We determine, with GFN1-xTB calculations in tblite 0.8.0, the pressure that brings the band gap of Si2Ge (Cm) to 0.24 eV within 0.01 eV. Calculations are available only at 0, 2, 4 and 6 GPa.

We start at 0 GPa, which gives 0.28 eV. Settings on only one side remain after the first run, at an extreme setting, returned a value that is too high. Running 4 GPa next gives 0.20 eV. The last two runs, joined by a straight line, point to about 2.0 GPa. At 2 GPa, the nearest available setting, the result is 0.24 eV. The result lies within the tolerance, so the search stops here.

The following table collects every run described above, ordered as they were carried out.

| pressure (GPa) | band gap (eV) |
|---|---|
| 0 | 0.28 |
| 4 | 0.20 |
| 2 | 0.24 |